The question in this section is which of 11 crystals that contain molybdenum has a formation energy of -2.9263 eV/atom, to within 0.1000 eV/atom. The formation energy was calculated one candidate at a time with LDA in SIESTA. The mean nearest-neighbour distance of each candidate is already known from earlier calculations and is listed in the table below.

| candidate | structure | mean nearest-neighbour distance (Å) |
|---|---|---|
| HfMoS4 | P-6m2 | 2.45 |
| WMo2 | Fmmm | 2.70 |
| Mo4Te4SeS3 | Pm | 2.51 |
| CrMo2N3 | P-3m1 | 2.08 |
| SrMoO4 | I4_1/a | 1.90 |
| Ru3Mo | P-6m2 | 2.64 |
| WMo3O8 | P2/m | 1.95 |
| CoPtMo2Si2 | R-3m | 2.41 |
| NbMoTeSe3 | P3m1 | 2.59 |
| MoTeSe | R3m | 2.59 |
| WMoTe4 | Pmn2_1 | 2.74 |

In earlier results for crystals that contain molybdenum, the mean nearest-neighbour distance and the formation energy mostly rise together, with a larger mean nearest-neighbour distance going with a higher formation energy, and this guided the choice. First, CrMo2N3 was calculated, and the result is -1.0684 eV/atom. The value is above the target, so the next candidate has a smaller mean nearest-neighbour distance. This is SrMoO4 (1.90 Å), which gives -2.9202 eV/atom. As this falls within the tolerance, this crystal is the one sought, and no further crystals were examined.